The task is to find which of 8 crystals that contain sodium has a band gap of 2.32 eV, within 0.05 eV. The band gap is computed with RPBE in VASP 6.6.1, one candidate at a time. Keep in mind that the geometries come from an earlier relaxation with r2SCAN.

Each candidate's mean atomic mass is known beforehand and appears in the table below.

| candidate | structure | mean atomic mass (u) |
|---|---|---|
| CsNaSe | half-Heusler | 78.3 |
| CsK3Na4Se4 | P-43m | 54.8 |
| NaPO3 | R-3c | 20.4 |
| CsKNa2Se2 | P-4m2 | 62.7 |
| KNaSe | half-Heusler | 47.0 |
| Cs3KNa4Se4 | P-43m | 70.5 |
| NaCa4AsO3 | P-6m2 | 34.0 |
| Na5AgTe3 | P-62m | 67.3 |

Earlier results for crystals that contain sodium show that those with a higher mean atomic mass mostly have a smaller band gap. We use this to guide the choice of the next candidate. First up is CsKNa2Se2, with a calculated band gap of 1.79 eV. The result falls short, so we pick CsK3Na4Se4, with a lower mean atomic mass of 54.8 u. Its result is 2.03 eV. According to a straight line through the two most recent results, the target corresponds to a mean atomic mass of about 45.3 u. The candidate closest to this value is KNaSe, with 47.0 u, and it produces 2.30 eV. Done after three runs: KNaSe comes out at 2.30 eV, within tolerance.